We want to know at what pressure the lattice parameter a of Mo2TeSe2S (Cm) comes to 25.45 Å, give or take 0.04 Å. To find out, we run PBE+D3(BJ) in VASP. The available settings are 0, 1, 2 and 4 GPa. Nothing in between can be computed.

At 0 GPa, our first calculation gives 26.32 Å.

A value that is too high has to be corrected, and because pressure usually shortens the lattice parameters, the correction means going to 2 GPa. That run gives 25.79 Å.

Drawing a straight line through the last two results, the target lies near 3.3 GPa. The nearest available setting, 4 GPa, gives 25.43 Å.

This value is close enough to the target, and we stop after three runs.